## Looking through crystals that contain beryllium for a given effective hole mass

The goal is an effective hole mass of 0.60 mₑ, with a tolerance of 0.10 mₑ, among 14 crystals that contain beryllium. We work through them one by one with PBEsol calculations in Quantum ESPRESSO. We can start from what earlier calculations tell us, namely the band gap of each candidate:

| candidate | structure | band gap (eV) |
|---|---|---|
| KBe2BCl2O3 | R32 | 5.66 |
| Be4Te3Se | P-43m | 1.76 |
| Ca2BeF6 | Immm | 5.88 |
| Be4CdSe5 | I-4m2 | 2.22 |
| CaBeSeS | P3m1 | 1.64 |
| Be2CdN2 | P-3m1 | 1.32 |
| Be4CdS5 | I-4m2 | 2.64 |
| BeO | rock salt | 8.37 |
| Zn3Be2Se2S3 | R3m | 2.01 |
| BeCdSeS | Pmm2 | 1.48 |
| ZnBeTe2 | P3m1 | 1.60 |
| Be4Te3Se | P-4m2 | 1.72 |
| ZnBe2F6 | C222 | 5.98 |
| LaScBe2O5 | Cc | 4.26 |

Among crystals that contain beryllium, a larger band gap has mostly gone with a larger effective hole mass in earlier results, so we can use the band gap as a guide. First we calculate Ca2BeF6. The result is 4.36 mₑ. We're over the target, so the next candidate should have a smaller band gap. Be2CdN2 has 1.32 eV, and it comes out at 0.64 mₑ. This is close enough to the target of 0.60 mₑ, so the search can stop with this crystal.